## Searching among films with (001) faces that contain phosphorus for a crystal with a chosen surface energy

The aim is to find which of 10 films with (001) faces that contain phosphorus has a surface energy of 2.362 J/m², within 0.090 J/m², calculating one candidate at a time with PET-MAD-S 1.6 in UPET. Listed here is mean nearest-neighbour distance for the candidates, as found in earlier calculations.

\begin{tabular}{lrrr}
\hline
candidate & crystal structure & film & mean nearest-neighbour distance (Å) \\
\hline
MnP(001) & Pnma & 11.6 Å & 2.24 \\
AlPO4(001) & P2\_1 & 4.5 Å & 1.56 \\
BiPO4(001) & Cmcm & 10.8 Å & 1.67 \\
NaPF6(001) & Fm-3m & 3.9 Å & 1.69 \\
RuP4(001) & P-1 & 18.8 Å & 2.22 \\
TaFeP(001) & Pnma & 10.3 Å & 2.34 \\
ZrVP(001) & Pnma & 3.9 Å & 2.49 \\
ScP(001) & rock salt & 10.5 Å & 2.62 \\
ZnP2(001) & P2\_1/c & 11.2 Å & 2.22 \\
SiP2(001) & Pa-3 & 11.4 Å & 2.21 \\
\hline
\end{tabular}

The choice of candidates draws on earlier results for films with (001) faces that contain phosphorus, in which those with a larger mean nearest-neighbour distance mostly show a higher surface energy.

1. The search begins with RuP4(001), which gives 1.481 J/m².
2. Too low. Next is ZrVP(001), whose mean nearest-neighbour distance of 2.49 Å is larger, with a result of 2.351 J/m².

Being within the tolerance, this crystal concludes the search.